This page records a search among 10 crystals of space group I4/mmm that contain tin for a maximum zone-centre phonon frequency without LO shift of 219.65 cm⁻¹ (tolerance 5.00 cm⁻¹). Each candidate was calculated individually with PBEsol as implemented in the unnamed code. For each candidate, the bulk modulus has already been calculated. These values are collected below.

```
candidate    bulk modulus (GPa)
Sn5Te4Se                     48
Nb4Sn3                      149
SnPb4Se5                     54
MoSn2                       138
NiAuSn                      130
Sc2FeGe2Sn4                  82
ThRu2Sn2                    141
AgSn3                        63
InNiSn                       88
AgAuSn                       99
```

In earlier results for crystals of space group I4/mmm that contain tin, crystals with a higher bulk modulus have mostly shown a higher maximum zone-centre phonon frequency without LO shift. This observation is used to choose among the candidates. For ThRu2Sn2, the first candidate, the calculated maximum zone-centre phonon frequency without LO shift is 262.63 cm⁻¹. The value lies above the target. AgAuSn, whose bulk modulus is lower at 99 GPa, is therefore calculated next and gives 148.76 cm⁻¹. Linear estimate from the last two points: target at a bulk modulus of about 125 GPa. Closest remaining candidate: NiAuSn, at 130 GPa. Result: 204.54 cm⁻¹. Linear estimate from the last two results: a bulk modulus of about 138 GPa. The closest remaining candidate is MoSn2, at 138 GPa. It gives 217.49 cm⁻¹. Since the value is within the tolerance, this crystal is identified as the one sought, and no further candidates need to be examined.